Out of 10 crystals of space group P3m1, one is sought whose volume per atom equals 29.78 Å³ within 0.50 Å³. The volume per atom is computed candidate by candidate with rev-vdW-DF2 in VASP 6.6.1.

The following table gives the known mean atomic mass of each candidate.

```
candidate    mean atomic mass (u)
YGeSb3Te7                     118
VMoSnSe6                       82
Mo3Ge2Sn3C4                    70
AlSb2AsTe5                    109
W4SeS7                         87
MnIn2GeTe5                    111
Sb2TeSe                       113
Ga3InSe4                       80
Si3Ge2SnC2                     47
MoSeS                          69
```

Among crystals of space group P3m1, the mean atomic mass and the volume per atom mostly rise together, according to earlier results. The search uses this relation.

First, YGeSb3Te7 is examined. Its volume per atom is 31.96 Å³. The value exceeds the target, so the search moves to a lower mean atomic mass. The next candidate, AlSb2AsTe5, has 109 u. It yields 29.55 Å³. With this result the sought crystal is found. The search is complete.